## Finding the biaxial strain in the (0001) plane that gives NbN (WC type) a chosen density

We look for the biaxial strain in the (0001) plane at which the density of NbN (WC type) reaches 8.36 g/cm³ within 0.01 g/cm³, and answer this with LDA calculations in the unnamed code. The available settings are -0.5, 0, +0.5 and +1 %, and no others.

The first run, at 0 %, gives 8.47 g/cm³. The value so far is too high. Since stretching a crystal usually lowers its density, the next run moves to +0.5 %, which gives 8.40 g/cm³. A straight line through the two latest results crosses the target near +0.79 %. We therefore calculate at +1 %, the nearest setting, and get 8.33 g/cm³. No available setting meets the target. The neighbours +0.5 % and +1 % bracket 8.36 g/cm³, yet both miss it by more than the tolerance. +1 % comes closest, at 8.33 g/cm³, and linear interpolation places the target near +0.79 %.